Screening crystals with the rutile structure for a specified maximum zone-centre phonon frequency without LO shift

Using MACE-MPA-0 in MACE 0.3.16, we calculate the maximum zone-centre phonon frequency without LO shift of 11 crystals with the rutile structure one after the other until one reaches 431.1 cm⁻¹ within 10.0 cm⁻¹.

The starting point is the mean nearest-neighbour distance of each candidate, which earlier calculations supply as follows.

```
candidate  mean nearest-neighbour distance (Å)
V2N                                     1.9616
NiF2                                    2.0170
ZrO2                                    2.1301
IrO2                                    1.9823
SiO2                                    1.7791
RuSe2                                   2.4459
MnF2                                    2.1565
VF2                                     2.1113
TeO2                                    2.2078
FeF2                                    2.0666
RuO2                                    1.9775
```

The choice of the next candidate follows a trend seen in earlier results for crystals with the rutile structure: a larger mean nearest-neighbour distance mostly comes with a lower maximum zone-centre phonon frequency without LO shift.

A first calculation, for MnF2, returns 363.6 cm⁻¹.

We are below the target and move to VF2, whose mean nearest-neighbour distance of 2.1113 Å is smaller. This gives 424.4 cm⁻¹.

This crystal matches the target 431.1 cm⁻¹ and ends the search after two runs.